Which of the crystals of four elements came closest to the wanted minimum direct gap

Which of 12 crystals of four elements had a minimum direct gap of 4.55 eV, within 0.20 eV? To find out, we calculated the minimum direct gap of one candidate at a time, using PBE0@PBE in GPAW. All structures had been relaxed with r2SCAN before we ran the calculations described here.

For every candidate, the mean atomic mass was known in advance. It is given in the table below.

| candidate | structure | mean atomic mass (u) |
|---|---|---|
| SrCa3Zn2P4 | Amm2 | 46.3 |
| BaMgC2O6 | R-3m | 28.2 |
| CsNaGe2Br6 | Pm | 78.1 |
| Mg3Zn2CdTe6 | P31m | 90.1 |
| BaSrZr2O6 | Cmmm | 50.3 |
| BaSrZr2O6 | Imm2 | 50.3 |
| SrCaHf2O6 | I-42m | 58.1 |
| Mg5Hg3SeS7 | P3m1 | 64.2 |
| Sr2Ca2As2O | Cmm2 | 60.2 |
| AlGa4InN6 | Cm | 42.1 |
| KAlSiO4 | P31c | 22.6 |
| La2YAl3O9 | P-3m1 | 39.4 |

Among crystals of four elements, a higher mean atomic mass had mostly gone together with a smaller minimum direct gap in earlier results. This pattern helped us decide which candidate to try. The search started with SrCaHf2O6. The calculation gave 6.76 eV. Since the value was too high, the next candidate needed a higher mean atomic mass. We took CsNaGe2Br6 (78.1 u), which gave 4.69 eV. Since this matched the target of 4.55 eV closely enough, we had found the crystal we wanted.